Finding the pressure at which MgCu2 (cubic Laves) has the wanted density

At which pressure does MgCu2 (cubic Laves) reach a density of 6.628 g/cm³, within 0.040 g/cm³? We settle this with PBEsol calculations done in VASP. Only the settings 0, 5, 10, 15 and 20 GPa are available for runs.

The search begins at 20 GPa, with a result of 6.910 g/cm³. Our current value was too high. Physics helps here: pressure raises the density. That fixes the side of the next setting, 15 GPa, and the run there gave 6.719 g/cm³. We are closer but not there yet, so we continued in the same direction to 10 GPa. It gives 6.511 g/cm³. We stopped here with no setting inside the tolerance. The results for 10 GPa and 15 GPa, two neighbouring settings, lie on either side of 6.628 g/cm³. The closest is 15 GPa with 6.719 g/cm³, and a straight line between the two points reaches the target near 12.8 GPa.